At what pressure does LiAlSn2P4 (I-4) have a lattice parameter a of 5.60 Å, within 0.01 Å? PBE+D3(BJ) runs in VASP are used to find out. The available settings are 0, 1.5, 3 and 6 GPa, and nothing in between can be run.

Run one: 0 GPa, giving 5.63 Å. Because pressure usually shortens the lattice parameters, a value that is too high calls for a move toward 1.5 GPa. There the result is 5.58 Å. Between 0 GPa and 1.5 GPa, two neighbouring settings, the result passes 5.60 Å. Neither is close enough. 1.5 GPa is nearest, with 5.58 Å. By a straight line, the target would be reached at about 0.9 GPa.